The question is at which pressure the lattice parameter a of Mg2ZnCdO4 (P4/mmm) reaches 4.36 Å, within 0.01 Å. I answered it with PBEsol calculations in VASP 6.6.1. Runs are possible only at 0, 3, 6 and 12 GPa.

I started at 0 GPa, which gives 4.40 Å. The value so far is too high. Since pressure usually shortens the lattice parameters, the next run was 6 GPa, which gave 4.35 Å. This lies within the tolerance of the target, which ends the search.